The mean nearest-neighbour distance of CdHg3Te3S (Pmm2) depends on the share of Hg replaced by Mg. We look for the share of Hg replaced by Mg at which it equals 2.74 Å, within 0.01 Å. All runs use PBE in GPAW. Runs are possible only at the settings 0, 33.3, 66.7 and 100 %.

A first calculation at 66.7 % yields 2.67 Å. This is too low. One run alone does not tell us which way to go, so we try 33.3 %. It gives 2.69 Å. The last step went the right way, but not far enough. We continue to 0 %. This gives 2.74 Å. That is close enough to 2.74 Å. No further run is needed.